# Search over the pressure for a specified maximum atomic spin moment in La4NiPdO8 (C2/m)

Target: a maximum atomic spin moment of 1.18 μB for La4NiPdO8 (C2/m), within 0.01 μB. The setting varied is pressure, and each run is carried out with PBE in the unnamed code. The workflow supports runs at the following settings only: 0, 1.5, 3 and 4.5 GPa.

The search begins with a run at 0 GPa. The result is 1.24 μB.
The first run used a setting at the end of the available range, and its result was too high. Only settings on one side therefore remain, and the next to try is 3 GPa, which gives 1.03 μB.
The last two runs, joined by a straight line, point to about 0.9 GPa. Running at the nearest available setting, 1.5 GPa, gives 1.18 μB.
With this value inside the tolerance, the workflow finishes.

Each run discussed in this section appears in the table below, listed in the order in which it was made.

```
pressure (GPa)	max. spin moment of an atom (μB)
0	1.24
3	1.03
1.5	1.18
```